The aim was to find the strain along [110] under uniaxial stress that brings the volume per atom of Y2PCl3 (P4/mmm) to 26.37 Å³, within 0.02 Å³. The calculations used PBEsol in VASP. The calculations are limited to 0, +1, +2 and +3 %.

The starting point was 0 %, which gave 26.10 Å³.

So far the result is too low. It is known that stretching a crystal usually gives it more volume. The search therefore moves to +1 %. There the value is 26.24 Å³.

A straight line through the last two runs reaches the target at about +1.9 %. The nearest available setting is +2 %, which gave 26.38 Å³.

The run at +2 % gave 26.38 Å³, which meets the target of 26.37 Å³. The search took three runs.